**Determination of the pressure at which AlGaIn2O6 (P-6m2) attains a target minimum direct gap**

The aim is to find the pressure at which the minimum direct gap of AlGaIn2O6 (P-6m2) equals 2.30 eV to within 0.02 eV. Calculations were performed with PBE in VASP. The computed settings are restricted to 0, 3, 6 and 9 GPa.

Starting at 0 GPa, the calculation gives 1.92 eV. An end setting was used first and its value is too low. Only one side is left to search, and 6 GPa comes next, with 2.17 eV.

A straight line through the last two runs reaches the target at about 9.1 GPa. The nearest available setting is 9 GPa, which gives 2.29 eV. This value lies within the tolerance of the target, and the search stops here.